The task was to find, by calculation with SevenNet-l3i5 in SevenNet, the biaxial strain in the (001) plane at which Li2AlNiO4 (C2/m) has a strain normal to the plane of -0.37 % within 0.08 %. Keep in mind that we can run it at -1.5, -0.75, +0.75 and +1.5 %, and at no other setting.

The first run was at +1.5 %, with a result of -0.86 %.
Up to now the value is too low. It is known that a crystal that is stretched in a plane usually gets thinner across it. Following that, the search moves on to -0.75 %, where the result is 0.40 %.
A linear estimate from the last two runs gives about +0.62 %. The next run was therefore at +0.75 %, the nearest available setting, with a result of -0.42 %.
This result is close enough to -0.37 %, so no further runs are needed. The search took three runs in total.